# Target minimum direct gap within a set of crystals of three elements

Goal: find which of 11 crystals of three elements has a minimum direct gap of 2.205 eV, within 0.100 eV. Candidates are calculated one at a time with r2SCAN in VASP 6.6.1. The crystal structures were relaxed beforehand with PBE. Each candidate's mean atomic mass is known beforehand:

| candidate | mean atomic mass (u) |
|---|---|
| Rb2Hf2O5 (P4/mmm) | 67.5 |
| Na3Li3Sb2 (P3m1) | 41.7 |
| Mg3ZnO4 (Pm-3m) | 25.3 |
| AgSbO3 (R-3) | 55.5 |
| Cd2SeS (P-4m2) | 84.0 |
| AuSbO2 (P4mm) | 87.7 |
| SrCaGe (Pnma) | 66.8 |
| SnPb4Se5 (I4/mmm) | 134.2 |
| SnPb2S3 (I4/mmm) | 104.9 |
| MgZn4O5 (R3m) | 36.6 |
| YTaO4 (P2/c) | 55.6 |

Earlier results for crystals of three elements show that those with a higher mean atomic mass mostly have a smaller minimum direct gap. This guides the choice.

SnPb2S3 comes first and gives 0.235 eV. Since the value is too low, we pick Rb2Hf2O5, whose mean atomic mass is lower at 67.5 u. The result is 2.186 eV. This is the crystal that was looked for, and the search ends.